Among 10 crystals of space group Cm that contain oxygen, a crystal with a density of 4.49 g/cm³ (tolerance 0.07 g/cm³) was sought. Each candidate was calculated in turn with PBEsol in SIESTA. For all candidates, the mean atomic mass was available beforehand, as listed below.

```
candidate   mean atomic mass (u)
CaZn3O4                       38
Mg3Zn2CdO6                    34
Sc2GaInO6                     37
Na4SiGeO6                     24
In3Cu5O4                      61
Zn3CdO4                       47
Mg2ZnCd5O8                    50
MgZn4CdO6                     41
TiNb2VO8                      34
MgZnO2                        30
```

Previous results for crystals of space group Cm that contain oxygen had shown that a higher mean atomic mass was mostly accompanied by a higher density, and the next pick was based on this.

1. The initial candidate, In3Cu5O4, yielded a density of 6.42 g/cm³.
2. To bring the value down, a lower mean atomic mass was needed. MgZn4CdO6, at 41 u, was calculated and returned 5.47 g/cm³.
3. Since the value exceeded the target, MgZnO2 was chosen for its lower mean atomic mass of 30 u. The result was 4.24 g/cm³.
4. To bring the value up, a higher mean atomic mass was needed. TiNb2VO8, at 34 u, was calculated and returned 4.51 g/cm³.

This crystal satisfied the criterion, and the search was closed.